We have 8 crystals that contain aluminium and want the one whose band gap is 4.07 eV, give or take 0.07 eV. Each candidate is calculated separately with PBEsol in VASP. Before these calculations, the structures had been relaxed with a different method, r2SCAN.

The table below gives the known mean atomic mass of each candidate.

| candidate | mean atomic mass (u) |
|---|---|
| Al2Cu5Ag (R-3m) | 60 |
| Al2In4SbAs3P2 (P1) | 77 |
| Y2Sc3Al2InN8 (Pmm2) | 37 |
| Sc2AlN3 (C2/m) | 26 |
| HfAl2PbO6 (P4/mmm) | 54 |
| Al2GaInN4 (I-4) | 37 |
| Sc2AlIn3N6 (Pmmm) | 45 |
| AlBN2 (Pmc2_1) | 16 |

Looking at earlier results for crystals that contain aluminium, the ones with a higher mean atomic mass mostly show a smaller band gap, so the mean atomic mass serves as a guide in the choice. First up is Al2GaInN4, with a band gap of 2.06 eV. The result is below the target, so I moved to a crystal with a lower mean atomic mass, namely AlBN2 (16 u). That gives 4.04 eV. So this crystal is the one, found after two runs.